Finding the strain along [010] under uniaxial stress at which Ta3VO10 (Pm) reaches a given mean nearest-neighbour distance

The question is at which strain along [010] under uniaxial stress the mean nearest-neighbour distance of Ta3VO10 (Pm) reaches 1.861 Å, within 0.001 Å. I answered it with PET-OMat-S calculations in UPET. The available settings for runs are -3, -2, -1 and 0 %, and no others.

The first run, at −1 %, gives 1.866 Å. The value so far is too high. Since stretching a crystal usually moves its atoms apart, the next run was −3 %, which gave 1.859 Å.

From a straight line through the last two points, the target falls at about −2.4 %. At −2 %, the nearest setting, the result is 1.861 Å. This lies within the tolerance of the target, which ends the search.

Below is each run mentioned so far, in the sequence in which it was carried out.

| strain (%) | mean nearest-neighbour distance (Å) |
|---|---|
| −1 | 1.866 |
| −3 | 1.859 |
| −2 | 1.861 |